## Tuning the bulk modulus of ZnSe (zinc blende) by share of Se replaced by S

We searched for the share of Se replaced by S that brought the bulk modulus of ZnSe (zinc blende) to 75.62 GPa, to within 0.70 GPa, using PBEsol calculations in VASP. Only a fixed set of settings was available for the simulations: 0, 25, 50, 75 and 100 %.

A first calculation at 25 % yielded 68.12 GPa. The first value was too low. Without knowing which way to move, we ran a second calculation at 0 %, which gave 65.49 GPa.

Fitting a straight line to the last two runs gave an estimate of about 96 %. The closest available setting was 100 %, and it yielded 79.14 GPa. The last two runs, joined by a straight line, pointed to roughly 74 %. At 75 %, the closest setting on offer, the result was 75.27 GPa. That was close enough to 75.62 GPa, and the search ended after four runs.